## Dependence of the mean nearest-neighbour distance of Sr2WO4 (I4/mmm) on biaxial strain in the (100) plane

The biaxial strain in the (100) plane is varied until the calculated mean nearest-neighbour distance of Sr2WO4 (I4/mmm) comes within 0.002 Å of 2.149 Å. All runs use r2SCAN in VASP 6.6.1. The admissible settings for a run are limited to 0, +1, +2 and +3 %.

A first calculation at +3 % gives a value of 2.176 Å. At this stage the result was too high. It is known that stretching a crystal usually moves its atoms apart. Accordingly, the search moved to +2 %, where the calculated value was 2.162 Å.

A linear estimate from the last two runs places the target near +1.1 %. The closest available setting is +1 %, which gives 2.149 Å. This result lies within the tolerance, and the search ended.

The table below lists each run in the sequence in which it was performed.

```
strain (%)  mean nearest-neighbour distance (Å)
3                                         2.176
2                                         2.162
1                                         2.149
```